Among 9 crystals of space group P3m1 that contain selenium, we want the one whose minimum direct gap lies within 0.040 eV of 0.319 eV. We calculate the minimum direct gap for one candidate at a time with RPBE+D3, using GPAW. Structural relaxation was done separately, with PBE+D3(BJ), ahead of the calculations reported here.

The candidates and their known mean atomic mass are listed below.

| candidate | mean atomic mass (u) |
|---|---|
| In2SeS | 85 |
| Ga8SeS7 | 54 |
| Ga2In2TeSe3 | 92 |
| Ga8Se5S3 | 66 |
| In8Se5S3 | 88 |
| Ga4In4Se5S3 | 77 |
| Al8Se5S3 | 44 |
| SnSeS | 77 |
| Ga3InSe4 | 80 |

Among crystals of space group P3m1 that contain selenium, a higher mean atomic mass has mostly gone with a smaller minimum direct gap in earlier results, and this guides which candidate to try next.

We start with Ga3InSe4. It gives 0.749 eV. Since the value is too high, the next choice is Ga2In2TeSe3, whose mean atomic mass of 92 u is higher. It yields 0.346 eV. This crystal falls within the tolerance of the target, so the search ends with it.